We look for the share of Au replaced by Ga at which AuSn (NiAs type) has a lattice parameter c of 5.328 Å, within 0.010 Å, using PBEsol in the unnamed plane-wave code. The set of possible settings is limited to 0, 6.25, 12.5 and 25 %.

The search begins with a run at 12.5 %, which gives 5.461 Å. This is too high, and one run does not tell us which way to go. A second run at 25 % gives 5.324 Å.

This meets the target of 5.328 Å within the tolerance, so no further runs are needed. In total the search took two runs. By interpolation, the setting for exactly 5.328 Å is about 24.64 %.